At which biaxial strain in the (001) plane does the band gap of Ga2TeS2 (I4_1md) come to 1.81 eV, within 0.01 eV? Calculations with PBE, run in CP2K, are used to settle this. The structures used here were relaxed beforehand with PBEsol, a separate method from the one used for the properties. The available settings are -3.6, -2.4, -1.2 and 0 %, and runs at any other setting are not possible.

The initial run is made at 0 % and returns 2.02 eV. With the starting setting at the edge of what is available and its result above the target, the search can only proceed in one direction. It moves to -2.4 %, where the calculation returns 1.90 eV.

A linear estimate based on the last two runs gives about -4.2 %, and the run at the nearest available setting, -3.6 %, results in 1.81 eV. The result is within the tolerance, so the workflow accepts it and stops the search.